# Finding a crystal with a chosen defect formation energy among cadmium vacancies in crystals that contain selenium

We search 11 cadmium vacancies in crystals that contain selenium for a defect formation energy of 2.79 eV, allowing 0.06 eV either way. One candidate at a time, the defect formation energy is calculated with PET-OMat-S in UPET 0.3.1.

Earlier calculations provide the outward shift of the neighbours of every candidate, as listed here.

| candidate | crystal structure | defect | mean outward shift of neighbours (Å) |
|---|---|---|---|
| Cd2SeS | P3m1 | Cd vacancy (site 3 of 6), cell of 35 atoms | -0.149 |
| ZnCd3Se2S2 | Cm | Cd vacancy (next to 2 S and 2 Se), cell of 31 atoms | -0.116 |
| Cd4Te2SeS | P3m1 | Cd vacancy (next to 4 Te), cell of 31 atoms | -0.234 |
| Cd3TeSeS | Imm2 | Cd vacancy (next to 2 S and 2 Se), cell of 29 atoms | -0.110 |
| Zn2Cd3HgSe6 | P3m1 | Cd vacancy (site 3 of 3), cell of 35 atoms | -0.172 |
| Cd4SeS3 | Pmm2 | Cd vacancy (next to 4 S), cell of 31 atoms | -0.054 |
| Zn2Cd3TeSe4 | Imm2 | Cd vacancy (next to 2 Se and 2 Te), cell of 29 atoms | -0.370 |
| ZnCdTeSe | P3m1 | Cd vacancy, cell of 35 atoms | -0.171 |
| ZnCd2SeS2 | I-4m2 | Cd vacancy, cell of 29 atoms | -0.399 |
| CdCu2GeSe4 | I-42m | Cd vacancy, cell of 31 atoms | -0.213 |
| Zn2Cd2SeS3 | P3m1 | Cd vacancy (site 1 of 2), cell of 31 atoms | -0.063 |

Earlier results for cadmium vacancies in crystals that contain selenium show that those with a larger outward shift of the neighbours mostly have a higher defect formation energy as well. We use this to guide the choice among the candidates. We begin with the Cd vacancy in ZnCd3Se2S2, which gives 3.33 eV. Too high. The next candidate should have a smaller outward shift of the neighbours, so we pick the Cd vacancy in CdCu2GeSe4, with -0.213 Å, and get 1.48 eV. A linear estimate from the last two results suggests an outward shift of the neighbours of roughly -0.144 Å. The Cd vacancy in Cd2SeS, with -0.149 Å, is the nearest candidate left, and its result is 3.09 eV. Drawing a straight line through the last two results, we expect the target near an outward shift of the neighbours of -0.161 Å. The closest remaining candidate is the Cd vacancy in ZnCdTeSe, at -0.171 Å, which gives 2.43 eV. After four runs, we have to stop here. The results and the search rule point to an outward shift of the neighbours somewhere from -0.171 Å to -0.149 Å, and no candidate we have not yet tried lies in that window. The nearest we came was the Cd vacancy in Cd2SeS's value of 3.09 eV.